The task is to find the share of Se replaced by S at which CdCu2SnSe4 (I-42m) has a volume per atom of 21.7 Å³, within 0.2 Å³. Each trial is an r2SCAN+D3(BJ)+SOC calculation in the unnamed code. The calculations can be carried out only at the following settings: 0, 25, 50, 75 and 100 %.

A first calculation at 0 % yields 24.1 Å³. The opening run, at an extreme setting, gave too high a value. That leaves settings on a single side. Next is 50 %, with a result of 22.4 Å³. A straight line through the last two runs reaches the target at about 71 %. The nearest available setting is 75 %, which gives 21.6 Å³. The value is now close enough to 21.7 Å³, and no further runs are needed.